Calculations with PET-OMat-S in UPET were used to determine at which biaxial strain in the (0001) plane the volume per atom of VN (P6_3/mmc) comes to 8.785 Å³, within 0.010 Å³. Runs are available at 0, +0.5, +1 and +1.5 % and at no other settings, which means the setting in question can only be one of these.

The first run, at 0 %, gives 8.648 Å³. It is known that stretching a crystal usually gives it more volume. With the current value too low, this pointed the search toward +1 %, and the run there gave 8.785 Å³. Since the value is within the tolerance, the search ends at this run, having used two runs in total.